## Selecting one of the crystals of the CsCl type by its maximum zone-centre phonon frequency without LO shift

The search covered 11 crystals of the CsCl type, and the aim was a maximum zone-centre phonon frequency without LO shift of 117.36 cm⁻¹, within 9.00 cm⁻¹. The maximum zone-centre phonon frequency without LO shift was obtained for each candidate in turn with PET-MAD-S 1.6 in UPET. For each candidate, the mean nearest-neighbour distance was available from previous calculations, as the table shows.

```
candidate,mean nearest-neighbour distance (Å)
CsBr,3.75
GaIr,2.62
AlNi,2.48
ZnAu,2.73
AlCo,2.44
AlCu,2.56
NbW,2.81
HfRu,2.80
ZnPd,2.63
LaAg,3.29
GaAg,2.83
```

Previous results had indicated that, among crystals of the CsCl type, a larger mean nearest-neighbour distance usually meant a lower maximum zone-centre phonon frequency without LO shift, and candidates were chosen with this in view.

The search began with NbW, which gave 186.95 cm⁻¹.

The value lay above the target. The next candidate therefore had a larger mean nearest-neighbour distance: LaAg, with 3.29 Å, which gave 90.90 cm⁻¹.

As the value was below the target, GaAg was calculated next, having a smaller mean nearest-neighbour distance, 2.83 Å. It gave 114.99 cm⁻¹.

This result met the target of 117.36 cm⁻¹ within the tolerance, so the crystal sought had been identified after three runs.